### Setting the pressure for a target lattice parameter c in Si3Ge2Sn3 (R3m)

We look for the pressure that gives Si3Ge2Sn3 (R3m) a lattice parameter c of 40.810 Å, within 0.020 Å, using GFN1-xTB calculations in tblite. The available runs cover 0, 0.5, 1, 1.5 and 2 GPa and nothing in between.

At 0 GPa, the first calculation yields 41.003 Å. The value so far is too high. Since pressure usually shortens the lattice parameters, the next setting to try is 0.5 GPa, which gives 40.911 Å. A linear estimate from the last two results points to about 1.05 GPa. We run the nearest available setting, 1 GPa, and get 40.819 Å. With the target reached within the tolerance, no further runs are needed. In total the search took three runs.

For reference, the runs appear below in the sequence in which they were made.

| pressure (GPa) | c (Å) |
|---|---|
| 0 | 41.003 |
| 0.5 | 40.911 |
| 1 | 40.819 |